Goal: find the pressure at which the volume per atom of Li2TiMoO6 (P4/mmm) reaches 11.055 Å³, within 0.050 Å³. Calculated with PBE in the unnamed code. We can compute at 0, 5, 10 and 20 GPa and at no other settings.

Initial setting 20 GPa. Got 10.466 Å³. The result is too low. From physics, pressure lowers the volume per atom. So the search goes to 10 GPa. It gives 10.910 Å³. By a straight line through the last two points, the target lies at about 6.7 GPa. The run at 5 GPa, the closest setting available, gives 11.174 Å³. The search ends here. The results for 5 GPa and 10 GPa bracket 11.055 Å³, but both miss the tolerance. 5 GPa comes closest with 11.174 Å³. A line through the two results hits 11.055 Å³ near 7.3 GPa.